Search over volume per atom for a target pressure of Pb (bcc)

The target was a pressure of 6.0 GPa, within 0.4 GPa, for Pb (bcc), to be reached by choosing the volume per atom. The calculations were done with RPBE in the unnamed plane-wave code. The settings open to the runs were limited to 29.22, 30.549, 31.877, 34.533 and 35.861 Å³.

A first run was made at 30.549 Å³, giving 3.6 GPa. The value so far was too low. Since a smaller volume means a higher pressure, the next run used 29.22 Å³, which gave 6.0 GPa. Since this lay within the tolerance, the search was complete.